Calculations with LDA (VWN) in FLEUR were performed for one candidate at a time, in order to identify among 12 crystals of space group R-3m one whose minimum direct gap is 3.3 eV, within 0.1 eV. Relaxation of the crystal structures had been carried out with PBEsol before these calculations.

Known values of mean atomic mass for the candidates are given in the table.

```
candidate  mean atomic mass (u)
ScInN2                     46.9
Pb2TeSe                   155.2
LiInO2                     38.4
NaInS2                     50.5
RbKSn2O3                   58.6
Pb2SeS                    131.4
Al4InN5                    29.3
Cu3AgO2                    55.1
GaAlN2                     31.2
Zr3Si3N8                   33.6
MgGeO2                     32.2
MgO                        20.2
```

In the search, use was made of the tendency, seen in earlier results for crystals of space group R-3m, of a higher mean atomic mass to go mostly with a smaller minimum direct gap. For LiInO2, the first candidate, the calculation gave 2.5 eV. As the value fell short of the target, Al4InN5, whose mean atomic mass is lower at 29.3 u, was calculated next and gave 3.3 eV. The result matches the target of 3.3 eV, and the search among the crystals was ended.